# Search among crystals of four elements by mean nearest-neighbour distance

Calculations with MACE-MPA-0+D3(BJ) in MACE 0.3.16 are made, candidate by candidate, to find which of 11 crystals of four elements reaches a mean nearest-neighbour distance of 1.85 Å within 0.03 Å. Values of mean atomic mass, already known, are tabulated for the candidates below.

\begin{tabular}{lrr}
\hline
candidate & structure & mean atomic mass (u) \\
\hline
NbCuSe2O7 & Cmcm & 39 \\
Ca2ZrTiO6 & P4/mmm & 32 \\
CdBiClO2 & P2\_1/m & 78 \\
GaInTeSe & R3m & 98 \\
Ba2SnPbO6 & P4/mmm & 70 \\
CdCu2SnO4 & C2/m & 53 \\
YAlIn2N4 & I4/mmm & 50 \\
YTi2AgO6 & I-42m & 39 \\
Ga2In2Sb3As & Cm & 101 \\
HfZn2GeO6 & R3 & 48 \\
Hf2SiGeO8 & P-1 & 49 \\
\hline
\end{tabular}

A trend is known from earlier results for crystals of four elements: a higher mean atomic mass mostly goes with a larger mean nearest-neighbour distance. It is applied here to guide the choice.

The mean nearest-neighbour distance of CdCu2SnO4, taken first, comes out as 1.93 Å.

A lower mean atomic mass is sought because the last value is too high. The candidate HfZn2GeO6 (48 u) is taken and gives 1.96 Å.

For HfZn2GeO6, the result departs from the target, against the expected tendency. This shows that more than the mean atomic mass is involved. The search proceeds. As the last value lies above the target, NbCuSe2O7, with a lower mean atomic mass of 39 u, follows. It yields 1.82 Å.

This is the crystal that was looked for. The search is concluded after three runs.